Finding a crystal with a specified formation energy among crystals of three elements

The goal is a crystal with a formation energy of −1.53 eV/atom, within 0.09 eV/atom. The candidates are 13 crystals of three elements. We compute them one after another with PBE in Quantum ESPRESSO 7.5.

We list the candidates together with their known mean atomic masses.

```
candidate	structure	mean atomic mass (u)
TaAlO4	Pbcn	45.3
LaAuO2	P-6m2	92.0
YMn2O4	C2/c	37.5
Sc2CdS4	spinel	47.2
Sb2AsN	P-4m2	83.1
Li7InO4	Pmmm	18.9
TaNbN	P4/nmm	96.0
AlGaO3	R3c	28.9
LaFeS3	cubic perovskite	58.2
ZrTiC2	P-6m2	40.8
HfSiGe	Fdd2	93.1
WSiGe	Cmcm	94.9
LaY2S3	Immm	68.8
```

Among crystals of three elements, those with a higher mean atomic mass mostly have a higher formation energy, according to earlier results. The search uses this trend.

TaAlO4 is calculated first. The result is −2.90 eV/atom.

This falls short of the target. The next candidate has a higher mean atomic mass. We choose Sb2AsN, with 83.1 u, which yields 0.58 eV/atom.

A linear estimate from the last two results suggests a mean atomic mass near 60.2 u. The closest remaining candidate is LaFeS3, with 58.2 u. Its result is −1.08 eV/atom.

We draw a straight line through the last two results. It places the target near a mean atomic mass of 51.5 u. The nearest remaining candidate, Sc2CdS4 at 47.2 u, gives −1.59 eV/atom.

This lies within the tolerance, so this crystal is the one looked for.